The question was at which biaxial strain in the (001) plane the in-plane stress of AlGa3P4 (P-43m) reached -2.117 GPa, within 0.400 GPa. I answered it with calculations using PET-OMAD-S in UPET. Runs were possible at -3, -1.5, +1.5 and +3 % and at no other settings.

I started at -3 %, which gave -3.934 GPa. With the result too low, I used the fact that more stretching needs more tensile stress to pick the side of the next step. +1.5 % gave 1.739 GPa. Drawing a straight line through the last two results put the target at roughly -1.6 %, so I ran the closest available setting, -1.5 %. It gave -1.867 GPa. Since that was close enough to -2.117 GPa, no further runs were needed.